# Searching crystals that contain magnesium for a target effective electron mass

Which of 9 crystals that contain magnesium has an effective electron mass of 0.24 mₑ, to within 0.01 mₑ? The effective electron mass is calculated for one candidate at a time, with r2SCAN in VASP.

From previous calculations we already know the band gap of each candidate. These values are collected in the following table.

| candidate | band gap (eV) |
|---|---|
| MgAg2SnSe4 (I-4) | 0.739 |
| MgTiO3 (R3c) | 3.839 |
| MgCd5SeS5 (P31m) | 1.835 |
| Mg2ZnCdSe4 (Cm) | 1.997 |
| Mg6Te2Se3S (P3m1) | 2.195 |
| MgZnCl4 (Pc) | 5.349 |
| CaMgSe2 (P4/mmm) | 1.920 |
| MgZn3O4 (Pmm2) | 1.705 |
| MgBeCd2Te4 (P3m1) | 1.736 |

Previous work on crystals that contain magnesium shows that a larger band gap mostly comes with a larger effective electron mass, which gives us a sensible order in which to try the candidates. For MgCd5SeS5, the first candidate, the calculated effective electron mass is 0.17 mₑ. This is too low, so the next candidate should have a larger band gap: Mg2ZnCdSe4, with 1.997 eV. It gives 0.16 mₑ. Contrary to the rule of thumb, Mg2ZnCdSe4 takes us further from the target. Clearly the band gap does not decide everything, but we carry on. Since the value is too low, we try Mg6Te2Se3S, whose band gap is larger at 2.195 eV. The result is 0.24 mₑ. The target of 0.24 mₑ is met within the tolerance, so this is the crystal we wanted.